The task is to tune the strain along [110] under uniaxial stress for Zn2TeSe (P-4m2) until its mean nearest-neighbour distance is 2.5065 Å, give or take 0.0004 Å. Each run is a PET-MAD-S 1.6+D3(BJ) calculation in UPET 0.3.1. Runs are possible only at -1, 0, +1 and +2 %.

Starting at +2 % gives 2.5120 Å. The value so far is too high. Since stretching a crystal usually moves its atoms apart, the next setting is 0 %. It gives 2.5064 Å. This meets the target of 2.5065 Å. The search took two runs. Between the runs, an interpolation puts exactly 2.5065 Å at about +0.04 %.